**A wanted mean nearest-neighbour distance for LuAu (CsCl type): finding the right thickness of a film with (110) faces**

A value of the thickness of a film with (110) faces is looked for at which the mean nearest-neighbour distance of LuAu (CsCl type) lies within 0.01 Å of 2.95 Å. The calculations are done in UPET 0.3.1 with PET-MAD-S 1.6. For this question, the settings at which runs can be carried out are 5, 10, 15 and 20 Å, and no others.

To begin with, a calculation is made at 10 Å. It gives 2.93 Å. This value is too low. From a single run it cannot be told in which direction to go, so a second run is made at 15 Å. It gives 2.95 Å. The required accuracy has been reached, and the search is finished with two runs.